Goal: a minimum direct gap of 2.288 eV for Ba2HfTiO6 (P4/mmm), within 0.004 eV, set by biaxial strain in the (100) plane. All runs are r2SCAN calculations in the unnamed code. Only the following settings are available for runs: 0, +0.75, +1.5 and +2.25 %.

At 0 %, the result is 2.343 eV. The first run already used a setting at the end of the range, and its value came out too high. That leaves only the settings on one side of it, so the next run uses +0.75 %. It gives 2.314 eV.

From a straight line through the last two points, the target lies near +1.42 %. At +1.5 %, the nearest setting, the result is 2.286 eV. The target is met within the tolerance, which ends the search.

All runs are collected in the following table in the order of execution.

| strain (%) | minimum direct gap (eV) |
|---|---|
| 0 | 2.343 |
| 0.75 | 2.314 |
| 1.5 | 2.286 |